So for TiAl (P4/mmm), we're looking for the pressure where the phonon-limited resistivity at 300 K comes out at 15.9 μΩ cm, within 0.1 μΩ cm. The runs are r2SCAN, done in the unnamed code. The choices are 0, 2, 4, 6 and 8 GPa. Those are the only settings we can run.

First run: 0 GPa. Result: 17.1 μΩ cm. Too high at the extreme setting. So we can drop that end and look only the other way. 4 GPa is next. The result is 15.9 μΩ cm. This one is within the tolerance. So we are finished. It took two runs.